Matching a target band gap in Si5SnC6 (R3) by varying the strain along [1-100] under uniaxial stress

The band gap of Si5SnC6 (R3) is to be brought to 2.71 eV, within 0.01 eV. The required strain along [1-100] under uniaxial stress is found by runs with GFN1-xTB, done in tblite 0.8.0. No settings other than -2.25, -1.5, -0.75 and 0 % can be used for the runs.

The first run is made at 0 %. It gives 2.82 eV. Too high a value was returned by the first run. That run had been made at an extreme setting. For this reason the remaining candidates all lie on one side, and -1.5 % is taken next. The result is 2.71 eV. This lies within the tolerance of the target. The search is finished after two runs.